This entry looks for the share of Sc replaced by Al at which ScGaS3 (R3c) has a lattice parameter a of 6.260 Å, within 0.010 Å. The runs use PBE in VASP. The choice of setting is limited to 0, 25, 50, 75 and 100 %.

First run: 6.194 Å at 75 %. This is too low. One run does not show which way to go, so a second run is made at 100 %. It gives 6.139 Å. By a straight line through the last two results, the target lies at about 45 %. 50 % is the nearest setting that can be used. It gives 6.255 Å. The search ends here, after three runs. The result is within the tolerance.